## Which of the crystals with the spinel structure that contain oxygen has the required minimum direct gap

Among 11 crystals with the spinel structure that contain oxygen, we want the one whose minimum direct gap lies within 0.200 eV of 5.884 eV. We calculate the minimum direct gap for one candidate at a time with r2SCAN, using VASP.

From earlier calculations, the mean nearest-neighbour distance of each candidate is already known:

```
candidate  mean nearest-neighbour distance (Å)
Mg2SiO4                                  1.778
In2CdO4                                  2.193
CdRh2O4                                  2.075
Li2MoO4                                  1.876
Sc2CdO4                                  2.136
Mg2ZrO4                                  2.012
CdAl2O4                                  1.965
ZnRh2O4                                  2.011
Mg2GeO4                                  1.864
Mg2SnO4                                  2.002
K2MoO4                                   2.045
```

Among crystals with the spinel structure that contain oxygen, a larger mean nearest-neighbour distance has mostly gone with a smaller minimum direct gap in earlier results, and this guides which candidate to try next.

We start with Mg2GeO4. It gives 4.048 eV.

That is below the target, so the next candidate should have a smaller mean nearest-neighbour distance: Mg2SiO4, whose mean nearest-neighbour distance is 1.778 Å. It gives 5.987 eV.

This crystal falls within the tolerance of the target, so the search ends with it.